# Searching among films that contain oxygen for a target work function

Out of 11 films that contain oxygen, I looked for one with a work function of 5.17 eV, within 0.10 eV. Each candidate was calculated in turn using r2SCAN in the unnamed plane-wave code. The table below lists the mean nearest-neighbour distance of each candidate, taken from earlier calculations.

| candidate | crystal structure | film | mean nearest-neighbour distance (Å) |
|---|---|---|---|
| Sr2CoCu2S2O2(100) | I4/mmm | 7.6 Å | 2.207 |
| Zr13Hf2O10(10-11) | – | 12 Å, Hf at the surface | 2.184 |
| CaRuO3(100) | Pnma | 8.3 Å | 2.005 |
| MoGeO2(11-20) | R-3m | 5.6 Å | 2.026 |
| Ti3Nb3S2O10(010) | – | 10 Å, S at the surface | 1.984 |
| RuO3(11-20) | P6_322 | 4.7 Å | 1.748 |
| IrO2(110) | rutile | 9.6 Å | 1.950 |
| ScWO4(010) | Cmmm | 10.4 Å | 1.965 |
| ThAgPO(100) | P4/nmm | 5.9 Å | 2.411 |
| NbWO4(010) | Cmmm | 14.1 Å | 1.960 |
| CrAg2O2(10-10) | P-3m1 | 7.6 Å | 2.042 |

For films that contain oxygen, earlier results suggest that a larger mean nearest-neighbour distance usually goes with a smaller work function. This trend helped to decide which candidate to try next.

1. The first candidate is RuO3(11-20), and its work function comes out as 6.68 eV.
2. Since the result is too high, I moved to Ti3Nb3S2O10(010), whose mean nearest-neighbour distance is larger at 1.984 Å, and this gives 5.19 eV.

This is within the tolerance, so this crystal is the one that was being looked for.